Which of these 8 crystals that contain scandium reaches a density of 9.1 g/cm³ within 0.2 g/cm³? Running them in turn with PBE in VASP. Mean atomic mass for all candidates, known beforehand:

```
candidate  structure  mean atomic mass (u)
YSc2AlO6         R32                    30
ScHf2Nb         Pmm2                   124
ScAuC         P6_3mc                    85
YScTa2O8          C2                    52
ScCo3P2       P6/mmm                    47
ScAl4BN6        P3m1                    21
Sc2GaInN4       Pmmm                    41
ScGaCu2O4       P2/m                    38
```

For crystals that contain scandium, a higher mean atomic mass mostly goes with a higher density. That is from earlier results. We use it to pick the next candidate. Began with YScTa2O8, which gives 7.2 g/cm³. Too low a result points to a higher mean atomic mass, and ScAuC, at 85 u, is calculated next, yielding 9.2 g/cm³. This is the crystal we were looking for. The search ends.